Search over pressure for a chosen lattice parameter a in FeS2 (Pnnm)

The question is which pressure gives FeS2 (Pnnm) a lattice parameter a of 4.2625 Å, within 0.0050 Å. It is answered by calculations with LDA, carried out in GPAW 26.7.0. Calculations are available only at the following settings: 0, 5, 10 and 15 GPa.

The search begins at 0 GPa, which gives 4.3380 Å.

As the result to date is too high, and because pressure usually shortens the lattice parameters, the search moves to 5 GPa. This gives 4.2972 Å.

The last two runs, joined by a straight line, point to about 9.3 GPa. The nearest setting that can be used is 10 GPa, giving 4.2610 Å.

The result agrees with the target of 4.2625 Å within the tolerance, so the search stops here.